# Pressure required for a given density in InN (wurtzite)

Calculations (r2SCAN+D3(BJ), VASP) are used to find at which pressure the density of InN (wurtzite) equals 7.5 g/cm³, to within 0.1 g/cm³. Calculations can be carried out at 0, 5, 10, 15 and 20 GPa and at no other settings.

A first run at 0 GPa gives 6.9 g/cm³. Result so far: too low. It is known that pressure raises the density. Accordingly, 5 GPa was run next and gave 7.1 g/cm³. By a straight line through the two latest results, the target lies at about 15.0 GPa. The run at 15 GPa, nearest to it, gives 7.5 g/cm³. This is within the tolerance, and the search ends.